I looked for the share of Ga replaced by In at which the lattice parameter a of ScGaN2 (P4/mmm) reaches 3.2098 Å, within 0.0070 Å, by calculating it with PBE in Quantum ESPRESSO. Only 0, 33.3, 66.7 and 100 % can be used as settings.

A first run at 100 % results in 3.2487 Å.

First run: an extreme setting, and the value is too high. There is nothing further out in that direction, so the search moves the other way. 33.3 % gives 3.1629 Å.

Drawing a straight line through the two most recent results puts the target at roughly 70 %. The nearest setting I can use is 66.7 %. It gives 3.2055 Å.

This falls within the tolerance, which ends the search after three runs.